At what strain along [0001] under uniaxial stress does the density of V2AlC (P6_3/mmc) reach 4.914 g/cm³, within 0.004 g/cm³? We answer this with r2SCAN calculations in VASP 6.6.1. Runs are limited to 0, +1, +2 and +3 %, and no intermediate settings are available.

We begin at +2 %, which gives 4.888 g/cm³. Physically, stretching a crystal usually lowers its density. As the value so far is too low, the next run was made with +1 %, which yields 4.915 g/cm³. The deviation from the target is now within the tolerance. In all, two runs were made. An interpolation between the runs places the exact value of 4.914 g/cm³ at about +1.04 %.